### Tuning the change in volume per atom of Mn3Ge (P6_3/mmc) through the pressure

The aim of this part of the work was to locate the pressure for which the change in volume per atom of Mn3Ge (P6_3/mmc) equals -4.882 % within a tolerance of 0.200 %. The calculations were carried out with PET-OMat-S in UPET. Since runs are possible only at 4, 8, 12 and 16 GPa, the answer is restricted to these values.

Starting at 16 GPa, we obtain -5.426 %. The opening run used an extreme setting and fell short of the target. This left settings on only one side to test, so 8 GPa was tried next and yielded -3.290 %. The results at 8 GPa and 16 GPa enclose the target, and a run at 12 GPa, between these two, gives -4.413 %. The search ended without a suitable setting. The results for the neighbouring settings 12 GPa and 16 GPa bracket the target of -4.882 %, but neither lies within the tolerance. The closer of the two is 12 GPa, at -4.413 %, and linear interpolation between them places the target at about 13.9 GPa.